# Finding the right strain along [1-100] under uniaxial stress for a target band gap in Ga2O3 (R-3c)

Using PBEsol in VASP, I looked for the strain along [1-100] under uniaxial stress at which the band gap of Ga2O3 (R-3c) equals 2.397 eV to within 0.010 eV. Only the following settings could be computed: 0, +1.5, +3 and +4.5 %.

At 0 %, the result is 2.669 eV. At the edge of the available range, the first setting gives a value above the target. The search is thus restricted to one side. Setting +1.5 % is tried next and yields 2.589 eV. A straight line through the last two runs reaches the target at about +5.1 %. The nearest setting available is +4.5 %, and it gives 2.397 eV. This is within the tolerance, so the search is over.